A step-by-step screen of crystals of two elements for a wanted band gap

The task is to pick out, from 12 crystals of two elements, one that has a band gap of 1.21 eV within 0.20 eV. We calculate the band gap for a single candidate at a time with PBE+D3(BJ), run in Quantum ESPRESSO. It is important to know that the atomic positions and cell shapes came from an earlier relaxation with PBE.

The table below gives the mean atomic mass of each candidate, a value we already know before the search begins.

\begin{tabular}{lrr}
\hline
candidate & structure & mean atomic mass (u) \\
\hline
ZnS & P6\_3mc & 49 \\
SrSn2 & P4\_332 & 108 \\
K4Sb3 & Cmcm & 75 \\
Na2O & Pnma & 21 \\
In3Au7 & C2 & 172 \\
NaBr & rock salt & 51 \\
Al2O3 & R-3 & 20 \\
CdTe & wurtzite & 120 \\
Sn3N4 & P6\_3/m & 59 \\
CsH & CsCl type & 67 \\
AlIn & P4/mmm & 71 \\
AgI & zinc blende & 117 \\
\hline
\end{tabular}

We can let earlier results guide the search. Among crystals of two elements, those with a higher mean atomic mass have mostly shown a smaller band gap.

A first calculation for NaBr gives 4.08 eV. Since the result is too high, the next candidate should have a higher mean atomic mass. AgI, at 117 u, gives 1.34 eV. So this is the crystal we were looking for, with a result close enough to 1.21 eV. The search took two runs.